**Finding the biaxial strain in the (100) plane that gives Lu2AsPO8 (I-4m2) a chosen strain normal to the plane**

This section searches for the biaxial strain in the (100) plane that brings the strain normal to the plane of Lu2AsPO8 (I-4m2) to 0.48 %, to within 0.09 %, using SevenNet-0+D3(BJ) calculations in SevenNet 0.13.0. Calculations can be run only at the settings -1.6, -0.8, +0.8 and +1.6 %, so the answer has to be taken from among these values.

The first run, at +1.6 %, gives -0.90 %. It is known that a crystal that is stretched in a plane usually gets thinner across it. As the value obtained so far is too low, the search moves to -0.8 %, and the result there is 0.46 %. This meets the target of 0.48 % within the tolerance, and no further runs are needed.